Goal: a substitution energy of 0.684 eV, within 0.070 eV, among 10 boron-doped crystals. One candidate per run, calculated with LDA in the unnamed code. From earlier calculations, the candidates have the following values of distance to the site's neighbours:

<table>
<tr><th>candidate</th><th>crystal structure</th><th>defect</th><th>mean distance to neighbours (Å)</th></tr>
<tr><td>Si4Ge3C</td><td>Cm</td><td>B-doped, cell of 32 atoms</td><td>2.066</td></tr>
<tr><td>TaCr3CN3</td><td>P3m1</td><td>B-doped, cell of 32 atoms</td><td>2.157</td></tr>
<tr><td>Ti4VCrC4</td><td>C2/m</td><td>B-doped, cell of 30 atoms</td><td>2.093</td></tr>
<tr><td>SiSn</td><td>Cm</td><td>B-doped, cell of 32 atoms</td><td>2.244</td></tr>
<tr><td>Nb2CN</td><td>P-6m2</td><td>B-doped, cell of 48 atoms</td><td>2.241</td></tr>
<tr><td>Ti5WC6</td><td>C2/m</td><td>B-doped, cell of 36 atoms</td><td>2.172</td></tr>
<tr><td>HfTa2C3</td><td>Immm</td><td>B-doped, −1.5% biaxial strain in the (001) plane, cell of 30 atoms</td><td>2.238</td></tr>
<tr><td>TiWC2</td><td>R-3m</td><td>B-doped, cell of 52 atoms</td><td>2.172</td></tr>
<tr><td>Hf4CN2</td><td>I4/mmm</td><td>B-doped, cell of 35 atoms</td><td>2.296</td></tr>
<tr><td>Al5Ag</td><td>P2/m</td><td>B-doped, cell of 36 atoms</td><td>2.785</td></tr>
</table>

Within boron-doped crystals, candidates with a larger distance to the site's neighbours have mostly shown a higher substitution energy in earlier results, which directs the selection.

1. Starting with B-doped Nb2CN, the result is 1.382 eV.
2. This is too high, so the next candidate has a smaller distance to the site's neighbours: B-doped Ti4VCrC4, with 2.093 Å. It gives 0.698 eV.

This crystal is the match, found after two runs.